This section searches 11 crystals that contain lithium for one with a band gap of 1.9 eV, to within 0.2 eV. Candidates are calculated one at a time with PBE in Quantum ESPRESSO 7.5.

Earlier calculations provide the mean nearest-neighbour distance of each candidate, and the table below summarises them.

| candidate | mean nearest-neighbour distance (Å) |
|---|---|
| LiAlSiGeO6 (C2) | 1.737 |
| LiTi2BiO6 (P4/mmm) | 2.088 |
| LiSiBO4 (I-4) | 1.585 |
| CsLi3F4 (Pm-3m) | 2.580 |
| LiPb (CsCl type) | 3.097 |
| LiZnAs (half-Heusler) | 2.583 |
| LiNbO3 (R3m) | 1.899 |
| Li2Zn (R3m) | 2.797 |
| Li2PtH4 (I4/mmm) | 1.817 |
| LiIn (CsCl type) | 2.944 |
| LiCd2Ge (F-43m) | 2.963 |

Earlier results for crystals that contain lithium indicate that a larger mean nearest-neighbour distance mostly goes together with a smaller band gap. The choice of candidates was based on this.

Starting with LiAlSiGeO6, the calculated band gap is 4.1 eV. This is too high, so a crystal with a larger mean nearest-neighbour distance is tried next: LiTi2BiO6, whose mean nearest-neighbour distance is 2.088 Å. It gives 2.0 eV. The result agrees with the target of 1.9 eV within the tolerance, and the search among the crystals ends here.